Searching films with (11-20) faces for a target ionisation energy

Which of these 11 films with (11-20) faces has an ionisation energy of 6.00 eV, within 0.09 eV? We find out by running rev-vdW-DF2 in CP2K 2026.2 on one candidate at a time. The geometry comes from another method: we relax each crystal structure with PBE before computing anything else.

Earlier calculations already give the band gap of each candidate, so we list them here.

| candidate | crystal structure | film | band gap (eV) |
|---|---|---|---|
| HfSiC2(11-20) | R3m | 9.9 Å | 0.76 |
| ScAl2InN4(11-20) | R-3m | 6.2 Å | 0.17 |
| InAuTeSe(11-20) | R3m | 4.5 Å | 1.78 |
| SrIn2P2(11-20) | P6_3/mmc | 8.3 Å | 0.35 |
| Ga4InAs2P3(11-20) | R3m | 6.0 Å | 0.50 |
| SiGe2Sn(11-20) | P3m1 | 4.2 Å, H-capped | 2.41 |
| Zn4CdSe5(11-20) | R3m | 4.1 Å | 2.16 |
| AlBPN(11-20) | P3m1 | 9.5 Å | 1.66 |
| ZnHgS2(11-20) | P3m1 | 6.0 Å | 1.69 |
| Zn3Cd2S5(11-20) | R3m | 4.0 Å | 2.38 |
| InBP2(11-20) | R3m | 3.7 Å | 1.22 |

For films with (11-20) faces, earlier results tell us something useful: when the band gap is larger, the ionisation energy is mostly higher too. So we let the band gap steer the search.

1. We start with Zn3Cd2S5(11-20), and its ionisation energy comes out at 6.29 eV.
2. The result is above the target, so we go for a smaller band gap. With Zn4CdSe5(11-20), at 2.16 eV, we get 5.97 eV.

So this is the crystal we are looking for, and we stop after two runs.